Li2Te (antifluorite): the pressure that gives a minimum direct gap of 4.385 eV within 0.030 eV is sought. Each run uses HSE06 in PySCF 2.15.1. Structures were relaxed beforehand with PBEsol. The available settings are 0, 1.5, 3 and 4.5 GPa, and no others can be run.

Run 1: 0 GPa, result 3.980 eV. Too low on the first run, which already used an extreme setting. The search can only continue on the opposite side. 1.5 GPa gives 4.200 eV. A straight line through the last two runs reaches the target near 2.8 GPa. Nearest available setting 3 GPa gives 4.395 eV. This is within tolerance of the target, so the search ends.